**Search among crystals that contain copper by elastic constant C12**

Calculations with PBEsol in the unnamed code, done for one candidate at a time, are used to find which of 11 crystals that contain copper has an elastic constant C12 of 44.88 GPa, within 7.00 GPa. Earlier calculations give the following values of formation energy for the candidates.

```
candidate     structure  formation energy (eV/atom)
TaCuRhRu           P4mm                     -0.2766
AlCuAg     half-Heusler                      0.1026
CuRuW2           I4/mmm                      0.2326
NiCuRu2            P3m1                      0.1272
AlCuAg2            P3m1                     -0.0229
CoNiCu             P3m1                      0.0578
Ni6Cu2C           Fm-3m                     -0.0054
InNiCu             I4mm                     -0.0138
ScCuTe2           I-42d                     -0.5583
GaTlCu2S4         I-42m                     -0.4348
GaCu7             Fm-3m                     -0.0616
```

Since earlier results for crystals that contain copper show a higher elastic constant C12 mostly where the formation energy is higher, the candidates are chosen with this in mind. Starting with CuRuW2, the calculation gives 299.31 GPa. With the value above the target, ScCuTe2 is tried next for its lower formation energy of -0.5583 eV/atom. The result is 47.66 GPa. This is the crystal that was looked for, and the search ends here.